The target is a minimum direct gap of 2.640 eV ± 0.070 eV. Among 9 crystals of space group R3m that contain phosphorus, candidates are calculated one by one using PBEsol (VASP).

Earlier calculations give the volume per atom of each candidate:

```
candidate   volume per atom (Å³)
In5AsP4                   25.955
B2AsP                     12.581
Al5AsP4                   20.939
Al8Sb4AsP3                24.973
BaSnPCl                   30.857
BaPH                      23.532
Al8As5P3                  21.969
Ga5AsP4                   20.572
Zn2PI                     25.109
```

Earlier results for crystals of space group R3m that contain phosphorus show that a larger volume per atom mostly accompanies a smaller minimum direct gap. This trend guides the choice of candidates. For Al5AsP4, the first candidate, the calculated minimum direct gap is 2.203 eV. The result is too low. Next is a crystal with a smaller volume per atom: Ga5AsP4, with 20.572 Å³. It gives 1.278 eV. Contrary to the rule, the result for Ga5AsP4 is further from the target. Volume per atom therefore does not fully control the result. Because the result is too low, we choose B2AsP, whose volume per atom of 12.581 Å³ is smaller. Its result is 2.592 eV. This is the crystal that was sought, and the search ends.